How the biaxial strain in the (0001) plane is chosen to give GaB4P2N3 (R3m) a wanted density

The task is to find the biaxial strain in the (0001) plane at which GaB4P2N3 (R3m) has a density of 3.809 g/cm³, within 0.010 g/cm³. For this, calculations are made with PBEsol in VASP. It should be kept in mind that runs are possible at 0, +1, +2 and +3 % and at no other settings.

At 0 %, the first run gives 3.875 g/cm³.

The result obtained so far is too high. This can be corrected by using the fact that stretching a crystal usually lowers its density. On that basis +1 % is chosen, giving 3.810 g/cm³. The required accuracy has been reached, and the search is finished with two runs.